Dependence of the uniaxial stress of CuAg (P4/mmm) on strain along [001] under uniaxial stress

The aim is to find the strain along [001] under uniaxial stress at which the uniaxial stress of CuAg (P4/mmm) reaches -2.20 GPa, within 0.20 GPa. Calculations with EAM in LAMMPS are used to answer this. Calculations are available only at -3, -1.5, +1.5 and +3 %, so the question can be answered only for these settings.

The search begins at -1.5 %, where the result is -1.17 GPa. Given that more stretching needs more tensile stress, and that the present value is too high, the setting -3 % follows. Its result is -2.25 GPa.

The result is close enough to the target value of -2.20 GPa, so the search ends after two runs. From interpolation between the runs, a value of exactly -2.20 GPa is expected at about -2.93 %.